**Screening crystals of space group I-4 by Debye temperature**

I wanted to find, among 15 crystals of space group I-4, one with a Debye temperature of 424.09 K give or take 10.00 K. Each candidate was calculated in turn with MACE-MPA-0 in MACE.

The table below lists the mean nearest-neighbour distance of every candidate, as known from earlier calculations.

<table>
<tr><th>candidate</th><th>mean nearest-neighbour distance (Å)</th></tr>
<tr><td>Ta5Nb5Si6</td><td>2.56</td></tr>
<tr><td>AlPO4</td><td>1.57</td></tr>
<tr><td>LiCdPO4</td><td>1.72</td></tr>
<tr><td>Zn4SiGeO8</td><td>1.79</td></tr>
<tr><td>SrCaAu4O8</td><td>2.11</td></tr>
<tr><td>AlNO4</td><td>1.45</td></tr>
<tr><td>Na2GaInS4</td><td>2.45</td></tr>
<tr><td>ZnAg2SiSe4</td><td>2.43</td></tr>
<tr><td>In4SbAs2P</td><td>2.65</td></tr>
<tr><td>AlGaAg2Se4</td><td>2.50</td></tr>
<tr><td>SiGe5N8</td><td>1.82</td></tr>
<tr><td>Ga4InSb4P</td><td>2.56</td></tr>
<tr><td>Cd4SiGeO8</td><td>1.86</td></tr>
<tr><td>BaSrHfTiO6</td><td>2.17</td></tr>
<tr><td>VBeAg2Se4</td><td>2.38</td></tr>
</table>

Earlier results for crystals of space group I-4 suggest that the Debye temperature is mostly lower when the mean nearest-neighbour distance is larger. That guided my choice. I began with SrCaAu4O8. Its Debye temperature comes out at 292.07 K. The value is too low, so LiCdPO4 is tried next for its smaller mean nearest-neighbour distance of 1.72 Å. It gives 340.03 K. That is too low. The next candidate has a smaller mean nearest-neighbour distance. It is AlNO4, at 1.45 Å, and it gives 522.77 K. Fitting a straight line to the last two results, the target should be at a mean nearest-neighbour distance of roughly 1.60 Å. The closest remaining candidate is AlPO4 (1.57 Å), which gives 433.78 K. That matches 424.09 K, so this is the crystal I was after, found in four runs.